# Search of films with (101) faces that contain silicon by surface energy

Among 9 films with (101) faces that contain silicon, which one has a surface energy of 2.079 J/m², within 0.040 J/m²? Calculations with PBE in VASP check one candidate at a time.

The table below gives the mean nearest-neighbour distance for each candidate. The values come from earlier calculations.

```json
[
  {"candidate": "Ta2Si(101)", "crystal structure": "I4/mcm", "film": "7.9 Å", "mean nearest-neighbour distance (Å)": 2.5854},
  {"candidate": "LaMn2Si2(101)", "crystal structure": "I4/mmm", "film": "3.8 Å", "mean nearest-neighbour distance (Å)": 2.4971},
  {"candidate": "NiRuSi4(101)", "crystal structure": "P4/mmm", "film": "6.4 Å", "mean nearest-neighbour distance (Å)": 2.3301},
  {"candidate": "CoIrSi4(101)", "crystal structure": "P4/mmm", "film": "12.8 Å", "mean nearest-neighbour distance (Å)": 2.3066},
  {"candidate": "EuCo2Si2(101)", "crystal structure": "I4/mmm", "film": "10.9 Å", "mean nearest-neighbour distance (Å)": 2.3767},
  {"candidate": "TaSi2(101)", "crystal structure": "I4/mmm", "film": "9.1 Å", "mean nearest-neighbour distance (Å)": 2.6046},
  {"candidate": "Pt2Si(101)", "crystal structure": "I4/mmm", "film": "9.9 Å", "mean nearest-neighbour distance (Å)": 2.4191},
  {"candidate": "CoNiSi4(101)", "crystal structure": "P4/mmm", "film": "9.3 Å", "mean nearest-neighbour distance (Å)": 2.3081},
  {"candidate": "WSi2(101)", "crystal structure": "I4/mmm", "film": "14.9 Å", "mean nearest-neighbour distance (Å)": 2.5839}
]
```

For films with (101) faces that contain silicon, those with a larger mean nearest-neighbour distance mostly have a higher surface energy. This guides the choice.

Ta2Si(101) is calculated first. Its surface energy is 2.561 J/m².

The result is above the target. We pick a crystal with a smaller mean nearest-neighbour distance. This is Pt2Si(101), at 2.4191 Å. It gives 1.238 J/m².

Linear estimate for the mean nearest-neighbour distance: about 2.5248 Å. Nearest remaining candidate: LaMn2Si2(101), with 2.4971 Å. Result: 1.706 J/m².

Draw a straight line through the last two results. It meets the target at a mean nearest-neighbour distance of about 2.5593 Å. So we try WSi2(101), whose mean nearest-neighbour distance is 2.5839 Å. It gives 2.103 J/m².

This crystal matches the target. The search ends.